### Selecting from crystals that contain indium a crystal with a wanted effective electron mass

Find, among 8 crystals that contain indium, one with an effective electron mass of 0.50 mₑ within 0.01 mₑ. Each candidate is calculated in turn with rev-vdW-DF2 in CP2K. Before these calculations, the crystal structures were relaxed with r2SCAN.

Below, minimum direct gap for each candidate, taken from earlier calculations.

\begin{tabular}{lrr}
\hline
candidate & structure & minimum direct gap (eV) \\
\hline
In2SiF6 & Fm-3m & 3.76 \\
Cs3RbLi2In2I12 & R3m & 1.02 \\
Sc3AlInN5 & R3m & 1.62 \\
Sc5InN6 & Cm & 1.82 \\
Cs3RbLi2In2Br12 & R3m & 2.13 \\
Cs3RbLi2In2F12 & R3m & 5.42 \\
ScInN2 & Pmmn & 1.93 \\
GaInS3 & C2/m & 0.62 \\
\hline
\end{tabular}

Use the trend found earlier for crystals that contain indium: a larger minimum direct gap mostly means a larger effective electron mass.

Calculating Cs3RbLi2In2F12 first yields an effective electron mass of 0.67 mₑ.

To bring the value down, we choose a smaller minimum direct gap. In2SiF6 has 3.76 eV and gives 0.53 mₑ.

The result is above the target, so we move to a smaller minimum direct gap and take Cs3RbLi2In2Br12, at 2.13 eV. Result: 0.51 mₑ.

This is the crystal sought, found after three runs.